For Pb5Te2SeS2 (I4mm), which biaxial strain in the (110) plane gives a density of 7.772 g/cm³, to within 0.020 g/cm³? Calculations with PBEsol, run in VASP, will tell us. The set of available settings is limited to 0, +0.8, +1.6 and +2.4 %.

A first run at 0 % yields 7.996 g/cm³. The current value is too high, and stretching a crystal usually lowers its density. This points towards +0.8 %, where the result is 7.882 g/cm³.

From a straight line through the two most recent points, the target lies near +1.57 %. At +1.6 %, the nearest available setting, the result is 7.771 g/cm³. As this falls within the tolerance, we stop the search, having made three runs in total.

All of the runs mentioned in this section are set out in the table below, in order of when they were carried out.

<table>
<tr><th>strain (%)</th><th>density (g/cm³)</th></tr>
<tr><td>0</td><td>7.996</td></tr>
<tr><td>0.8</td><td>7.882</td></tr>
<tr><td>1.6</td><td>7.771</td></tr>
</table>